The aim here is to find the biaxial strain in the (100) plane at which Ni5Ge3 (C2/c) attains a mean nearest-neighbour distance of 2.3549 Å, to within 0.0020 Å. The mean nearest-neighbour distance is computed with PET-MAD-S 1.6 in UPET 0.3.1. No settings other than -3, -2, -1 and 0 % were considered in the runs.

The search opens with a run at 0 %, which gives 2.3630 Å. The current value is too high, and the physics offers a clear guide here: stretching a crystal usually moves its atoms apart. Following this, the search turns to -2 %, where the value is 2.3401 Å. A linear estimate from the last two results places the target near -0.7 %. We therefore run at -1 %, the closest available setting, and obtain 2.3546 Å. That result is close enough to the target, so no further runs are needed. In total the search took three runs.